The task is to pick out, from 14 crystals that contain selenium, one with a minimum direct gap of 1.615 eV within 0.060 eV. The candidates are calculated singly with TASK in GPAW. Before these calculations, we relaxed all structures with PBE+D3(BJ). The mean atomic mass is already known for every candidate and is listed below.

| candidate | mean atomic mass (u) |
|---|---|
| WMoSe2S2 (P3m1) | 84 |
| GaIn3TeSe3 (P3m1) | 97 |
| Ga8Se7S (P3m1) | 71 |
| BiSbTe2Se (R3m) | 133 |
| HfSe2 (Pa-3) | 112 |
| Sb2Se3 (R-3m) | 96 |
| Al4Se3S3 (P2/m) | 44 |
| W4TeSe7 (Cm) | 118 |
| WMoSe4 (P-6m2) | 99 |
| MoSe2 (P6_3/mmc) | 85 |
| WMoSe3S (P3m1) | 91 |
| Ta3SeI7 (P6_3mc) | 137 |
| Sb6Te4Se3S2 (Cm) | 103 |
| InSe (C2/m) | 97 |

We lean on earlier results for crystals that contain selenium, in which a higher mean atomic mass mostly goes together with a smaller minimum direct gap.

First up is Ta3SeI7, with a minimum direct gap of 1.054 eV. The value is too low, so we went for HfSe2, which has a lower mean atomic mass of 112 u. It gives 0.916 eV. The rule of thumb did not hold for HfSe2, whose result is further from the target. Other factors besides the mean atomic mass play a part, so we keep going. To bring the value up to the target, we chose a crystal with a lower mean atomic mass, namely WMoSe2S2 at 84 u. The result is 1.610 eV. With that, we have found the crystal we wanted, and no further candidates need checking.